Our aim was to tune the biaxial strain in the (110) plane until the mean nearest-neighbour distance of TaIrGe (half-Heusler) came within 0.002 Å of 2.558 Å. All runs were done in UPET 0.3.1 with PET-MAD-S 1.6. The runs were limited to -2, -1, 0, +1 and +2 %, so no other settings were available to us.

The run at 0 % comes out at 2.596 Å.

So far the value is too high. We know that stretching a crystal usually moves its atoms apart, so the next step was -1 %, which gave 2.577 Å.

From a straight line through the last two runs we expect the target at about -2.0 %. The nearest setting is -2 %, giving 2.558 Å.

That lies within the tolerance of the target, so no more runs are needed.